Among 10 crystals that contain carbon, we are looking for a mean nearest-neighbour distance of 1.95 Å, within 0.02 Å, calculating one candidate after another with TPSS in VASP 6.6.1. Below is the mean atomic mass for every candidate, known before the search starts.

```
candidate,mean atomic mass (u)
GePb5C4 (Imm2),116
NbSiC2 (P6_3mc),36
TaSi2C3 (P3m1),46
ZrTaC2 (P4/mmm),74
Si2Ge2PbC (Imm2),70
NbC (NiAs type),52
Ta2W3C2N3 (Pm),98
ZrHf2AsC (R3m),107
GeSiC2 (Pmm2),31
HfTi2CN2 (P3m1),52
```

Among crystals that contain carbon, a higher mean atomic mass has mostly gone with a larger mean nearest-neighbour distance in earlier results, so that is our guide here. The search opens with GePb5C4. Its mean nearest-neighbour distance is 2.39 Å. Too high. Going to a lower mean atomic mass, we tried NbC (52 u) and got 2.30 Å. That is too high, so we moved to a crystal with a lower mean atomic mass: GeSiC2, at 31 u. It gives 1.79 Å. The straight line through the last two results reaches the target at a mean atomic mass of about 38 u, so NbSiC2, with 36 u, is next. It comes out at 1.96 Å. This is the one we were looking for, found after four runs.